The aim was to find, among 11 crystals of space group P4/mmm that contain tellurium, one whose density is 5.869 g/cm³ to within 0.100 g/cm³, calculating candidates one after another with PET-OMAD-S in UPET. We already had the mean atomic mass of each candidate, listed here.

| candidate | mean atomic mass (u) |
|---|---|
| KLaSn2Te6 | 118 |
| Ca2TeSe | 72 |
| NaSc2AgTe4 | 91 |
| HgPbTeSe | 154 |
| Sn2Pb2TeSe3 | 127 |
| Sr2TeSe | 95 |
| In2TeS | 97 |
| NaSc2CuTe4 | 86 |
| Ge2Sn2TeSe3 | 93 |
| Zn3SnTe4 | 103 |
| Cd2Sn2TeSe3 | 103 |

The choice is guided by earlier results for crystals of space group P4/mmm that contain tellurium, in which a higher mean atomic mass mostly came with a higher density.

The search began with In2TeS, with a result of 6.293 g/cm³. Since the result is too high, we chose NaSc2AgTe4, whose mean atomic mass is lower at 91 u, and obtained 5.924 g/cm³. This lies within the tolerance around the target of 5.869 g/cm³, so this crystal is the one sought, found after two runs.